Which crystal should we pick? The candidates are 12 crystals that contain scandium. The goal is an elastic constant C11 of 96 GPa, within 10 GPa. We compute the elastic constant C11 of each candidate separately, with PET-MAD-S 1.6 in UPET. We already know the formation energy of every candidate from earlier calculations. Here they are.

| candidate | structure | formation energy (eV/atom) |
|---|---|---|
| Sc2PBrCl2 | P4/mmm | -1.78 |
| ScInN2 | I4_1/amd | -1.06 |
| ScAlIn4As2N4 | P3m1 | -0.34 |
| Y2Sc2InN5 | I4/mmm | -1.63 |
| YSc2In3N6 | P3m1 | -1.04 |
| Sc3AlGa2N6 | P3m1 | -1.39 |
| LiScSeS | P-6m2 | -1.76 |
| Sc6InN7 | R-3m | -1.90 |
| Y3ScGa4In4N12 | P3m1 | -0.67 |
| Sc2TaNbN4 | P-6m2 | -1.91 |
| YSc3GaN5 | R3m | -1.73 |
| Lu2ScTl9 | P-3m1 | -0.18 |

We can use a trend seen in crystals that contain scandium. Those with a higher formation energy mostly have a lower elastic constant C11.

First up: LiScSeS. We get an elastic constant C11 of 73 GPa. To bring the value up, the next candidate has a lower formation energy: Sc6InN7 (-1.90 eV/atom). The result is 414 GPa. Draw a straight line through the last two results. It puts the target at a formation energy of about -1.77 eV/atom. Of the candidates left, Sc2PBrCl2 comes nearest, at -1.78 eV/atom. It gives 147 GPa. After three runs, the search stops here. The results so far and the search rule point to a formation energy between -1.78 eV/atom and -1.76 eV/atom. None of the untried candidates has a value in that range. The closest result was that of LiScSeS, at 73 GPa.